**Search over biaxial strain in the (11-20) plane for a specified mean nearest-neighbour distance of Nb2InC (P6_3/mmc)**

The aim is to find the biaxial strain in the (11-20) plane that brings the mean nearest-neighbour distance of Nb2InC (P6_3/mmc) to 2.4062 Å, within a tolerance of 0.0010 Å. The calculations are carried out with r2SCAN in VASP 6.6.1. Only the settings -0.75, 0, +0.75 and +1.5 % were available for the calculations.

The first run, at 0 %, gave 2.4013 Å. Since the value so far is too low and stretching a crystal usually moves its atoms apart, the search continued with +1.5 %. This run gave 2.4119 Å. According to a linear estimate based on the last two runs, the target lies at about +0.69 %. The nearest possible setting is +0.75 %, and it gave 2.4066 Å. The result agrees with the target of 2.4062 Å within the tolerance, so no further runs are needed. The search took three runs.